Which of 12 crystals of space group R3m has an effective hole mass of 0.69 mₑ, within 0.02 mₑ, is examined here with PBEsol in the unnamed code, the effective hole mass being calculated for one candidate at a time. Values of the band gap are available from earlier calculations for all candidates and are collected in the table below.

```
candidate,band gap (eV)
Zn4PbTe5,0.56
GaIn4P5,0.47
CaPCN,1.39
Ga7As5P2,0.71
YScGaInN4,0.94
ZrTiSnPbO6,2.04
Zn5Se2S3,1.47
Zn4PbSe5,0.60
AlGa4As2P3,1.10
Zn4PbS5,0.58
Sc2AlIn2N5,1.74
Al4SbAs2P,0.39
```

For crystals of space group R3m, it is known from earlier results that the effective hole mass is mostly larger where the band gap is larger. This relation served as a guide in the search.

The search is begun with Al4SbAs2P, giving 0.26 mₑ. The result lies below the target. Accordingly, Sc2AlIn2N5, whose band gap of 1.74 eV is larger, is calculated next and gives 0.55 mₑ. This result is too low, so a crystal with a larger band gap is taken next: ZrTiSnPbO6, with a band gap of 2.04 eV. It gives 0.70 mₑ. This crystal meets the target within the tolerance and is thus the one being looked for.